Target mean nearest-neighbour distance for NaRhO2 (R-3m): search over biaxial strain in the (0001) plane

The biaxial strain in the (0001) plane is sought at which NaRhO2 (R-3m) has a mean nearest-neighbour distance of 2.1271 Å, to within 0.0020 Å. The mean nearest-neighbour distance is calculated with PBEsol using VASP. Calculations are available only at the following settings: -3, -1.5, 0, +1.5 and +3 %.

The search starts at 0 %, with a result of 2.1377 Å. It is known that stretching a crystal usually moves its atoms apart. As the value was too high, the search moved to −1.5 %, and the result was 2.1269 Å. This lies within the tolerance of the target value, and the search ends here. Between the runs, the interpolated setting for exactly 2.1271 Å is about −1.47 %.